Calculations with PBEsol in VASP are used to find out at which strain along [100] under uniaxial stress the density of RbLiTa2O6 (Pmm2) equals 7.162 g/cm³, to within 0.006 g/cm³. Calculations are possible at -1, 0, +1 and +2 %. Settings in between these values are not covered.

The search starts at +1 %, where the result is 7.120 g/cm³. A result that is too low can be corrected with a known relation, namely that stretching a crystal usually lowers its density. Following it, the search continues at 0 %, which gives 7.161 g/cm³. The search is complete after two runs, because this value is within the tolerance.